Among 11 crystals that contain germanium, one with a minimum direct gap of 4.387 eV, within 0.100 eV, is sought. Calculations with MS2 in VASP are run one candidate at a time. Relaxation of the structures was done earlier, with PBE.

The following table lists the candidates with their mean atomic mass, known beforehand.

| candidate | structure | mean atomic mass (u) |
|---|---|---|
| ZrHfGe2O8 | P2 | 45.25 |
| GeSn3O8 | C2/m | 46.40 |
| HfGeO3 | Amm2 | 59.82 |
| ZrGeO4 | Cmmm | 37.98 |
| Si2GeN4 | Pm | 26.40 |
| GeSnO4 | P-42_1m | 42.56 |
| SiGeO4 | P2_1 | 27.45 |
| Si5GeN8 | Pm | 23.22 |
| In2Ge2O7 | Fd-3m | 44.26 |
| Ge2SnSe3 | Cm | 83.48 |
| TiGe2SnO6 | P4/mmm | 40.78 |

We choose candidates using a trend in earlier results for crystals that contain germanium. In these, the minimum direct gap is mostly smaller when the mean atomic mass is higher.

For TiGe2SnO6, the first candidate, the calculated minimum direct gap is 1.897 eV.

This is under the target. Next is Si5GeN8, with a lower mean atomic mass of 23.22 u. The result is 4.459 eV.

The value fits the target within the tolerance. The search ends after two runs.